**Minimum direct gap screening across crystals that contain gallium**

Target: a minimum direct gap of 0.86 eV, within 0.10 eV, among 11 crystals that contain gallium. Each candidate is calculated separately with HSE06@PBE in GPAW. All structures had been relaxed with rVV10 before these calculations. Candidates and their known mean atomic mass:

```
candidate         mean atomic mass (u)
Ga2B2AsN3 (Pmm2)                  34.8
GaAsP2Se6 (R3)                    68.0
GaB3P2N2 (Pmm2)                   24.0
Ga2Ge2O5 (P-3m1)                  40.5
Ga4TeSe3 (P3m1)                   80.4
AlGaB2As4 (Pmm2)                  52.3
GaN (P6_3/mmc)                    41.9
AlGa2B2N5 (Imm2)                  25.8
GaP (P6_3/mmc)                    50.3
AlGaB2N4 (Pmm2)                   21.8
Ga4TeSeS2 (P3m1)                  68.7
```

In earlier results for crystals that contain gallium, mean atomic mass and minimum direct gap mostly move in opposite directions, with a higher mean atomic mass corresponding to a smaller minimum direct gap. Candidates are chosen accordingly.

Starting with GaB3P2N2 gives 2.25 eV.

Since the result exceeds the target, the search turns to GaP, whose mean atomic mass is higher, at 50.3 u. Its result is 1.51 eV.

By a linear estimate, the target corresponds to a mean atomic mass of roughly 73.4 u. Of those left, Ga4TeSeS2, at 68.7 u, is the closest and yields 0.95 eV.

This meets the target within the tolerance, and the search among the crystals ends here.